### Which of the crystals of space group P-6m2 has the wanted minimum direct gap

Here are 12 crystals of space group P-6m2. We want one whose minimum direct gap comes to 1.5 eV, within 0.2 eV. Candidates are calculated one after another with LDA in VASP. The following table shows the formation energy of each candidate. These values come from earlier calculations.

\begin{tabular}{lr}
\hline
candidate & formation energy (eV/atom) \\
\hline
LaAlO3 & -3.0665 \\
AlBAsN & -0.2594 \\
CsBa2PBr2 & -1.7463 \\
BN & -1.5400 \\
Ca2IBr3 & -2.0426 \\
NaTaSeS & -1.1782 \\
SiCO4 & -2.0010 \\
Lu2YGaO6 & -3.4247 \\
NaVSeS & -1.0748 \\
ScAlBi2O6 & -2.4748 \\
YAlN2 & -1.3841 \\
LuZn3As2P & -0.2811 \\
\hline
\end{tabular}

For crystals of space group P-6m2, the formation energy and the minimum direct gap tend to move in opposite directions. Earlier results show that a higher formation energy mostly means a smaller minimum direct gap. The search follows that hint.

The first calculation is for LuZn3As2P. It yields 0.7 eV.

The result falls short. We turn to a crystal with a lower formation energy: NaTaSeS, at -1.1782 eV/atom. Its result is 1.0 eV.

By a linear estimate, the target sits at a formation energy of about -2.6734 eV/atom. The best match left is ScAlBi2O6, whose formation energy is -2.4748 eV/atom. The calculation gives 1.5 eV.

That makes this crystal the answer. It took three runs to find it.